Problem: among 11 crystals that contain molybdenum, find one with a density of states near the Fermi level within 0.1 states/eV per atom of 0.7 states/eV per atom. Method: r2SCAN, in the unnamed plane-wave code, calculating one candidate after another. Earlier calculations give the volume per atom of each candidate, listed in the table below.

```json
[
  {"candidate": "Nb3Al2Mo3", "structure": "R32", "volume per atom (Å³)": 16.234},
  {"candidate": "Al3Mo", "structure": "Cu3Au type", "volume per atom (Å³)": 15.094},
  {"candidate": "TiMo", "structure": "P2_1/m", "volume per atom (Å³)": 15.943},
  {"candidate": "ZrMoN", "structure": "P3m1", "volume per atom (Å³)": 14.073},
  {"candidate": "Ta5Mo", "structure": "Cmmm", "volume per atom (Å³)": 17.600},
  {"candidate": "Ta3MoN4", "structure": "P-6m2", "volume per atom (Å³)": 10.601},
  {"candidate": "WMo", "structure": "P4/nmm", "volume per atom (Å³)": 15.776},
  {"candidate": "AlMo3", "structure": "Cu3Au type", "volume per atom (Å³)": 15.429},
  {"candidate": "TiMo3N2", "structure": "Imm2", "volume per atom (Å³)": 11.876},
  {"candidate": "TiAlWMo", "structure": "F-43m", "volume per atom (Å³)": 15.537},
  {"candidate": "NbMoSi4", "structure": "C2/m", "volume per atom (Å³)": 13.988}
]
```

For crystals that contain molybdenum, earlier results suggest that the density of states near the Fermi level tends to be higher when the volume per atom is larger. We let this guide the search.

1. A calculation for ZrMoN comes first and yields 0.3 states/eV per atom.
2. We are below the target, so we move to Nb3Al2Mo3, with a larger volume per atom of 16.234 Å³. Its result is 0.9 states/eV per atom.
3. The linear estimate from the last two results is a volume per atom of about 15.514 Å³. We take TiAlWMo, whose volume per atom of 15.537 Å³ is nearest, and obtain 1.0 states/eV per atom.
4. Contrary to the rule of thumb, TiAlWMo takes us further from the target. Other factors besides the volume per atom must play a role, and we carry on. Since the value is too high, we look for a smaller volume per atom. Al3Mo, at 15.094 Å³, gives 0.5 states/eV per atom.
5. Drawing a straight line through the last two points, we expect the target near a volume per atom of 15.271 Å³. The closest remaining candidate is AlMo3, at 15.429 Å³, which yields 0.7 states/eV per atom.

This crystal meets the requirement, and we stop here after five runs.